Which strain along [010] under uniaxial stress gives the target mean nearest-neighbour distance for Si2Ge3Sn (Imm2)

The question was at which strain along [010] under uniaxial stress the mean nearest-neighbour distance of Si2Ge3Sn (Imm2) reached 2.4088 Å, within 0.0010 Å. I answered it with calculations using PBEsol in the unnamed plane-wave code. Only the settings -3, -2, -1 and 0 % were available for runs, so I could not check anything in between.

The first run, at 0 %, gave 2.4295 Å. With the result too high, I used the fact that stretching a crystal usually moves its atoms apart to pick the side of the next step. -2 % gave 2.4155 Å. A linear estimate from the previous two points gave about -3.0 %. I ran the nearest available setting, -3 %, which gave 2.4089 Å. Since that was close enough to 2.4088 Å, no further runs were needed.

For reference, these were all the runs, in the order they were done:

| strain (%) | mean nearest-neighbour distance (Å) |
|---|---|
| 0 | 2.4295 |
| -2 | 2.4155 |
| -3 | 2.4089 |